# A target Debye temperature among crystals of space group P-6m2

Which of 11 crystals of space group P-6m2 has a Debye temperature of 318.1 K, within 20.0 K? To find out, we calculate the Debye temperature with r2SCAN in the unnamed code, one candidate at a time. The table below lists the mean nearest-neighbour distance for each candidate, taken from earlier calculations.

```
candidate	mean nearest-neighbour distance (Å)
ZrTaN2	2.22
BaAlGa	2.94
TiNb2CN2	2.20
RbPb2AsBr2	3.20
TaMo3N4	2.17
TaMoC2	2.21
NbMo3N4	2.17
Al3Cd	2.83
VMo3N4	2.13
Mo2AsP	2.48
SiC	1.77
```

Among crystals of space group P-6m2, earlier results show that the Debye temperature is mostly lower when the mean nearest-neighbour distance is larger. This guided which candidate we tried.

The calculation for SiC, the first candidate, gives 1109.6 K. We need to bring the value down, so the next crystal should have a larger mean nearest-neighbour distance. We pick BaAlGa (2.94 Å) and get 270.7 K. A linear estimate from the last two results points to a mean nearest-neighbour distance of roughly 2.87 Å. Among the crystals not yet calculated, Al3Cd is nearest at 2.83 Å, and we obtain 315.7 K. This crystal is therefore the one we set out to find, with 318.1 K as the target, and no further candidates needed checking.